Which of 10 crystals that contain sulfur has a minimum direct gap of 1.7 eV, within 0.1 eV? Candidates are calculated one at a time with r2SCAN in VASP.

Known values of mean atomic mass for each candidate are given in the table.

```
candidate	mean atomic mass (u)
KAuS (Cmcm)	89
MgCd2S3 (P6_3mc)	58
ZnHgSeS (Pmm2)	94
Cd5HgS6 (P3m1)	80
Zr3HfS8 (C2/m)	59
CdS (P4_2/mnm)	72
Be2SeS (P-4m2)	32
Cu2HgSiTe3S (Cm)	96
Pb4Te2SeS (Pm)	149
Zn3HgSe2S2 (Pmm2)	77
```

Earlier results for crystals that contain sulfur show that those with a higher mean atomic mass mostly have a smaller minimum direct gap. This was used to guide the choice.

The first calculation is for ZnHgSeS and gives 0.5 eV.

The value is below the target, and MgCd2S3, with a lower mean atomic mass of 58 u, is tried next. It gives 2.1 eV.

A straight line through the last two results puts the target at a mean atomic mass of about 67 u. Of the crystals left, CdS comes nearest, at 72 u, and gives 1.7 eV.

This is the crystal being searched for, and the search ends after three runs.